Among 13 crystals of two elements, one with a band gap of 3.7 eV is sought. The tolerance is 0.2 eV. Candidates are calculated one after the other with HSEsol in VASP 6.6.1. The structures used here come from an earlier relaxation with PBEsol. For all candidates, the mean atomic mass is known in advance. The values follow.

\begin{tabular}{lr}
\hline
candidate & mean atomic mass (u) \\
\hline
AlN (WC type) & 20.5 \\
LiO (P6\_3/mmc) & 11.5 \\
NaH (rock salt) & 12.0 \\
CrSi2 (P6\_222) & 36.1 \\
SiO2 (I-42d) & 20.0 \\
PbTe (P6\_3/mmc) & 167.4 \\
GeO2 (Pbcn) & 34.9 \\
CrSi2 (P6\_422) & 36.1 \\
EuH2 (fluorite) & 51.3 \\
OsSi (P2\_13) & 109.2 \\
BP (WC type) & 20.9 \\
Al2S3 (R-3c) & 30.0 \\
Na3Bi (P6\_3/mmc) & 69.5 \\
\hline
\end{tabular}

Among crystals of two elements, a higher mean atomic mass mostly goes with a smaller band gap. Earlier results show this. The choice of candidate follows from it.

The search starts with CrSi2 (P6_422). The result is 1.4 eV.

That is too low. The next candidate has a lower mean atomic mass. It is NaH, with a mean atomic mass of 12.0 u. It gives 4.7 eV.

Drawn straight through the last two results, the line meets the target near 19.3 u in mean atomic mass. SiO2 comes nearest of the rest, at 20.0 u. The value is 7.6 eV.

Against the rule of thumb, SiO2 moved the value away from the target. The mean atomic mass does not settle everything. The search carries on. With the result above the target, GeO2 follows, having a mean atomic mass of 34.9 u, which is higher. Its result is 3.8 eV.

This crystal is the one sought. The search ends.